## Selecting from sheets that contain selenium by electron affinity

Among 8 sheets that contain selenium, one with an electron affinity of 4.11 eV, within 0.06 eV, is sought. Candidates are calculated one at a time with LDA in Quantum ESPRESSO 7.5.

Earlier calculations give the band gap of each candidate, as listed in the table below.

| candidate | form | band gap (eV) |
|---|---|---|
| WMoSe4 | single layer | 1.6 |
| SnSeS | single layer | 0.8 |
| ZrSeS | 2 layers | 0.4 |
| Hf4Se5S3 | single layer | 0.5 |
| WMoSe3S | single layer | 1.7 |
| GaInSeS | single layer | 1.3 |
| MoSe2 | turned 180°, Se over a hollow | 1.2 |
| WSe2 | 2 layers | 1.3 |

Among sheets that contain selenium, a larger band gap has mostly come with a smaller electron affinity in earlier results, which guides the selection.

The calculation for ZrSeS, taken first, yields 5.45 eV.

Too high. Moving to a larger band gap, the next candidate is WSe2 (1.3 eV), which gives 3.94 eV.

The last two results, joined by a straight line, point to a band gap of about 1.2 eV. Of the remaining crystals, MoSe2, with 1.2 eV, is closest and gives 4.15 eV.

This is the crystal in question, and no further candidates need be examined.